Here we search for the biaxial strain in the (100) plane that gives MgZnCl4 (C2/m) a density of 2.873 g/cm³, within 0.006 g/cm³. Each run is a calculation with PBE+D3(BJ) in the unnamed code. One practical point before we go on: calculations can be done only at -1.6, -0.8, 0, +0.8 and +1.6 %.

For a start, we try 0 %, which gives 2.938 g/cm³. So far the value is too high. Here some physics helps: stretching a crystal usually lowers its density. Following that, we try +0.8 % and get 2.907 g/cm³.

With a straight line through the two latest results, we expect the target near +1.68 %. The nearest setting we have is +1.6 %, and there we get 2.877 g/cm³. Good, that lies within the tolerance of the target value. The search ends here.